The strain along [100] under uniaxial stress at which the uniaxial stress of MgPbS2 (Pmmn) reaches 1.0 GPa, within 0.2 GPa, is sought. It is determined by calculations with PBEsol in Quantum ESPRESSO. Calculations are available only at the settings -2, -1, +1 and +2 %.

At +2 %, a value of 1.7 GPa is obtained. So far the value is too high. It is known that more stretching needs more tensile stress, and the search is therefore moved to +1 %, where 0.9 GPa results. With this result inside the tolerance, the search is complete after two runs.